To find the biaxial strain in the (0001) plane that brings the volume per atom of Al6GaN7 (R3m) to 10.690 Å³ (tolerance 0.020 Å³), we ran a series of PBEsol calculations in VASP. Only the settings -1, -0.5, 0, +0.5 and +1 % are accessible in the present set of runs.

Our initial setting of 0 % gives 10.610 Å³.
At this stage the result was too low. It is known that stretching a crystal usually gives it more volume, so +0.5 % was chosen next, giving 10.696 Å³.
The result agrees with the target of 10.690 Å³ within the tolerance, so the search stopped here.